### Screening phosphorus-doped crystals by change in volume per atom

In this exercise, the change in volume per atom of 12 phosphorus-doped crystals is calculated one candidate at a time, using r2SCAN+rVV10 in the unnamed plane-wave code, until one comes within 0.2 % of 4.6 %. For each candidate the distance to the site's neighbours is known from earlier work, and the values are shown below.

| candidate | crystal structure | defect | mean distance to neighbours (Å) |
|---|---|---|---|
| Ga4GeO8 | C2/m | P-doped, cell of 39 atoms | 2.285 |
| In2Te3 | R-3m | P-doped, cell of 35 atoms | 3.044 |
| WMo3Te7Se | P3m1 | P-doped, cell of 48 atoms | 2.387 |
| Si2Ge3Sn | Cm | P-doped, cell of 36 atoms | 2.376 |
| ZnGaNO | Pca2_1 | P-doped, cell of 32 atoms | 2.228 |
| ZrHf2Ta3N6 | P3m1 | P-doped, cell of 48 atoms | 2.367 |
| PbSbS2Br | C2/m | P-doped, cell of 30 atoms | 2.736 |
| Y4HfN5 | I4/m | P-doped, cell of 30 atoms | 2.564 |
| W2Mo2TeS7 | P3m1 | P-doped, cell of 36 atoms | 2.414 |
| MoO3 | P2_1/m | P-doped, cell of 32 atoms | 1.624 |
| InCuO2 | R-3m | P-doped, cell of 28 atoms | 2.020 |
| Nb2FePtSn2 | I-42d | P-doped, cell of 24 atoms | 2.772 |

To guide the choice, we rely on earlier results for phosphorus-doped crystals: where the distance to the site's neighbours is larger, the change in volume per atom is mostly smaller. We start with P-doped ZnGaNO. Its change in volume per atom is calculated to be 3.9 %. The value lies below the target, and the next choice is therefore P-doped InCuO2, with a smaller distance to the site's neighbours of 2.020 Å. Its result is 4.5 %. The target of 4.6 % is met within the tolerance, so this is the crystal we wanted.